# Tuning the volume per atom of Cs2SnPbBr6 (P4/mmm) by share of Br replaced by I

To find the share of Br replaced by I that brings the volume per atom of Cs2SnPbBr6 (P4/mmm) to 45.6 Å³ (within 0.4 Å³), a series of revPBE+D3(BJ) calculations was run in SIESTA. Only the following settings can be checked: 0, 16.7, 66.7, 83.3 and 100 %.

At 83.3 %, the starting point, the result is 46.8 Å³.

Too high. With only one point the direction is unclear, so 100 % was tried next, giving 47.9 Å³.

From the last two points, a linear estimate places the target at about 65 %. The run at 66.7 %, the closest setting, returns 45.4 Å³.

The result meets the target (45.6 Å³) within tolerance. Search complete.